### Finding the biaxial strain in the (0001) plane that gives WMoS4 (P-3m1) its wanted mean nearest-neighbour distance

The task: find the biaxial strain in the (0001) plane that gives WMoS4 (P-3m1) a mean nearest-neighbour distance of 2.4440 Å, within 0.0006 Å. We use GFN1-xTB in tblite. Only the settings 0, +0.5, +1 and +1.5 % are available for a run, and the search stays within them.

At +1 %, the first calculation yields 2.4401 Å. The current result is too low. Since stretching a crystal usually moves its atoms apart, the next run moves to +1.5 %, which gives 2.4440 Å. The search ends here, since the result matches 2.4440 Å within the tolerance.